# On the strain along [111] under uniaxial stress required for a given minimum direct gap of Ba2ZrPbO6 (Fm-3m)

The aim was a minimum direct gap of 2.55 eV for Ba2ZrPbO6 (Fm-3m), to within 0.01 eV, by adjusting the strain along [111] under uniaxial stress. The calculations used MS0 in VASP. Runs are possible at -1, -0.5, 0, +0.5 and +1 % and at no other settings.

At +1 %, the calculation gives 2.52 eV. Since the starting point was an extreme setting and the result was too low, the search can only move in one direction. The next candidate is +0.5 %, and it yields 2.55 eV. This agrees with 2.55 eV within the tolerance, so no further runs are needed.